For YFeCu (Imma), we look for the biaxial strain in the (001) plane at which the strain normal to the plane comes to -1.39 % within 0.30 %. All runs use CHGNet 0.3.0 and are done in the chgnet package. Runs can be done at -2, -1, +1 and +2 %, but not at any setting in between or beyond.

A first calculation at -2 % yields 3.01 %. The current result is too high. Given that a crystal that is stretched in a plane usually gets thinner across it, the setting -1 % is the sensible next step, and it yields 1.39 %.

Drawing a straight line through the last two points puts the target near +0.7 %, so we run at +1 %, the closest setting available, and get -1.32 %. That falls close enough to -1.39 %, and the search is done.